This search covers 12 crystals that contain sulfur. The aim is a band gap of 1.196 eV, with a tolerance of 0.030 eV, and the band gap is computed with HSE06@PBE in GPAW for one candidate at a time. We did not relax the structures with the same method. They had been relaxed with r2SCAN+D3(BJ) before these calculations.

The mean atomic mass is already known for each candidate and is listed in the table below.

```
candidate    structure  mean atomic mass (u)
Sb4Se3S3          P2/m                 82.01
Sn3Se5S             Cm                 87.01
Hf4Se3S5            Cm                 92.60
W2SeS3            P2/m                 90.47
S3Cl2           P2_1/c                 33.42
HfSeS             P2/m                 96.51
Ga4In2Se3S3         Cm                 70.14
Ga2SeS          P6_3mc                 62.62
Ga2SeS            C2/m                 62.62
Zr3Se2S4           P-1                 62.21
Hf2SnS6           C2/m                 74.23
Zr4Se7S             Pm                 79.15
```

We let earlier results guide the search. For crystals that contain sulfur, those with a higher mean atomic mass have mostly shown a smaller band gap.

The first candidate is Hf2SnS6, and its band gap comes out as 1.558 eV.

Since the value is too high, we picked Sb4Se3S3, which has a higher mean atomic mass of 82.01 u. The result is 0.497 eV.

The last two results define a straight line that reaches the target at a mean atomic mass of about 76.88 u. Among those left, Zr4Se7S is closest (79.15 u), and its result is 1.188 eV.

That matches the target of 1.196 eV within the tolerance, and the search ends after three runs.